## Finding the biaxial strain in the (001) plane that gives TaC (rock salt) the wanted mean nearest-neighbour distance

This page tracks a search: what biaxial strain in the (001) plane brings the mean nearest-neighbour distance of TaC (rock salt) to 2.1951 Å, to within 0.0030 Å? The calculations use PBE in CP2K. The workflow accepts only -2.4, -1.6, -0.8 and 0 % as settings, so the answer has to come from this list.

The first run, at 0 %, gives 2.2297 Å. So far the result is too high. We know that stretching a crystal usually moves its atoms apart, so the next run uses -1.6 % and gives 2.1940 Å. This meets the target of 2.1951 Å within the tolerance, which ends the search after two runs.